Using vdW-DF-C09 in SIESTA, we determine at which pressure the lattice parameter a of HgMo4Pb (C2/m) comes to 10.005 Å, within 0.010 Å. The runs were limited to 0, 3, 6 and 12 GPa, and any answer has to be chosen from among these settings.

The first run, at 12 GPa, gives 9.804 Å. The value so far is too low. Since pressure usually shortens the lattice parameters, the next setting to try is 6 GPa, which gives 9.926 Å. A straight line through the last two runs reaches the target at about 2.1 GPa. The nearest available setting is 3 GPa, which gives 9.998 Å. This is within the tolerance, so the search ends here.

The following table gathers the runs from the text above, kept in the order in which they were done.

| pressure (GPa) | a (Å) |
|---|---|
| 12 | 9.804 |
| 6 | 9.926 |
| 3 | 9.998 |